The goal is a band gap of 9.76 eV, within 0.10 eV, for LiF (rock salt), and the setting we vary is the share of Li replaced by Na. All runs use HSE06@PBE in GPAW. Before these calculations, all structures were relaxed with PBE. The settings open to us are 0, 25, 75 and 100 %, and no runs are possible in between.

Starting from 0 %, the result is 11.04 eV. Since the extreme setting we began with gave a value that was too high, the search could only proceed in one direction. Running 75 % next gave 8.62 eV. From a straight line through the previous two points, the target should lie at roughly 40 %. Running at the nearest setting, 25 %, gives 9.79 eV. The result is within the tolerance, which completes the search after three runs.

Here is the full list of runs from this page, kept in the order we ran them.

<table>
<tr><th>share replaced (%)</th><th>band gap (eV)</th></tr>
<tr><td>0</td><td>11.04</td></tr>
<tr><td>75</td><td>8.62</td></tr>
<tr><td>25</td><td>9.79</td></tr>
</table>